Here the goal is a minimum direct gap of 1.72 eV, to within 0.06 eV, among 9 crystals of space group C2/m. I did the calculations one by one with rSCAN in GPAW 26.7.0. All geometries had been relaxed with r2SCAN before I ran these calculations.

For each candidate I already had the mean atomic mass, shown in this table.

```
candidate   mean atomic mass (u)
LaSc4InN6                   43.1
LiPSe2                      49.0
NaN3                        16.3
NaPSe2                      53.0
AgPSe2                      74.2
ScInCu2O4                   43.9
YSc4InN6                    39.0
ScGa2In3N6                  51.1
Y3ScGa2N6                   44.6
```

I chose the next candidate using a trend from earlier results: for crystals of space group C2/m, a higher mean atomic mass mostly means a smaller minimum direct gap.

For AgPSe2, my first candidate, the minimum direct gap is 0.30 eV. To bring the value up, NaPSe2 is chosen for its lower mean atomic mass (53.0 u). Result: 0.86 eV. Linearly, the last two results point to a mean atomic mass of about 20.4 u. The nearest remaining crystal is NaN3 with 16.3 u. It comes out at 4.86 eV. The straight line through the last two points hits the target around a mean atomic mass of 45.1 u. Y3ScGa2N6 is closest among the rest, with 44.6 u, and gives 1.73 eV. That matches 1.72 eV, so this is the crystal I was after, found in four runs.